Target: a transverse speed of sound of 2.740 km/s for BeSe (zinc blende), within 0.100 km/s. The setting varied is share of Be replaced by Mn, and the transverse speed of sound is calculated with PBEsol using VASP 6.6.1. Only the following settings can be checked: 0, 25, 50, 75 and 100 %.

The first run, at 75 %, gives 1.943 km/s. Too low. With only one point the direction is unclear, so 100 % was tried next, giving 1.621 km/s. The value moved away from the target. At 50 %, on the other side, it is 2.282 km/s. The next setting comes from a straight line through the last two runs, which hits the target at roughly 15 %. Nearest available is 25 %, with 2.732 km/s. The result meets the target (2.740 km/s) within tolerance. Search complete.